Which of 10 crystals that contain tantalum has a formation energy of -2.950 eV/atom, to within 0.100 eV/atom? To find out, the formation energy is calculated for one candidate at a time with r2SCAN in the unnamed plane-wave code.

Each candidate comes with a known mean atomic mass, listed here:

\begin{tabular}{lrr}
\hline
candidate & structure & mean atomic mass (u) \\
\hline
TaNbMo2 & P2/m & 116.44 \\
Ta2Br & C2/m & 147.27 \\
Ta4BC & P4/mcc & 124.44 \\
Li2Ta2PbO7 & I4/mmm & 57.91 \\
TiTa2CrO8 & Imm2 & 49.15 \\
TaCo2Rh & P4/mmm & 100.43 \\
TaNbAl6 & C2/m & 54.47 \\
TaNbVN3 & P-6 & 61.14 \\
TaNiSi & half-Heusler & 89.24 \\
TaCo2Ru & P4/mmm & 99.97 \\
\hline
\end{tabular}

Among crystals that contain tantalum, a higher mean atomic mass has usually gone hand in hand with a higher formation energy. That pattern steers the search.

The search opens with Li2Ta2PbO7, and the result is -2.651 eV/atom. To bring the value down, the next choice has a lower mean atomic mass: TiTa2CrO8, at 49.15 u, giving -2.996 eV/atom. With that result, the search has found its crystal, after two runs.